Here the strain along [1-100] under uniaxial stress is varied until the calculated volume per atom of La2O3 (P-3m1) lies within 0.004 Å³ of 16.277 Å³. All runs use PET-MAD-S 1.6 in UPET. Runs are possible only at the following settings: -2, -1, 0, +1 and +2 %.

Starting at 0 %, the workflow obtains 16.301 Å³. The latest result is too high. The next setting is taken from the side indicated by the fact that stretching a crystal usually gives it more volume, so the search proceeds to -1 %, where the value is 16.289 Å³.

Following a straight line through the previous two runs, the target should lie near -2.0 %. The nearest setting that can be used is -2 %, and it yields 16.279 Å³. This result lies within the tolerance around the target of 16.277 Å³, so the search stops here after three runs.